## Looking through crystals that contain tin for a target maximum zone-centre phonon frequency without LO shift

The question was which of 15 crystals that contain tin comes to a maximum zone-centre phonon frequency without LO shift of 493.05 cm⁻¹, within 10.00 cm⁻¹. I calculated the maximum zone-centre phonon frequency without LO shift one candidate at a time with LDA in CP2K.

Earlier calculations give the mean nearest-neighbour distance for every candidate, and I have collected these in the following table.

| candidate | mean nearest-neighbour distance (Å) |
|---|---|
| SnPbSe2 (P4/nmm) | 2.950 |
| ZrSnSe2S2 (P2/m) | 2.592 |
| SnPb3Te4 (Pm-3m) | 3.163 |
| CdSnO2 (P4mm) | 2.178 |
| GeSnS2 (Pm) | 2.462 |
| Sn4Se3S5 (P3m1) | 2.607 |
| SnSb (P6/mmm) | 3.026 |
| MoSnS4 (P-6m2) | 2.481 |
| SiSn (zinc blende) | 2.562 |
| Sn3Sb (Pmmm) | 3.010 |
| GeSn2C (P-4m2) | 2.318 |
| TiSnPb2O6 (Pmm2) | 2.020 |
| CdSnTeSe (P4/mmm) | 2.947 |
| SnPbTeS (R3m) | 2.949 |
| Ge2SnTe2Se (P3m1) | 2.830 |

Among crystals that contain tin, a larger mean nearest-neighbour distance has mostly gone with a lower maximum zone-centre phonon frequency without LO shift in earlier results, which helped decide which candidate to try. The search began with GeSnS2, at 273.63 cm⁻¹. The value fell short, so I went on to TiSnPb2O6, whose mean nearest-neighbour distance of 2.020 Å is smaller. It came out at 719.30 cm⁻¹. A linear estimate from the last two results gives a mean nearest-neighbour distance of roughly 2.244 Å, so I took CdSnO2, the nearest of those left at 2.178 Å, and got 488.26 cm⁻¹. That makes this crystal the one being looked for, and the search stops here.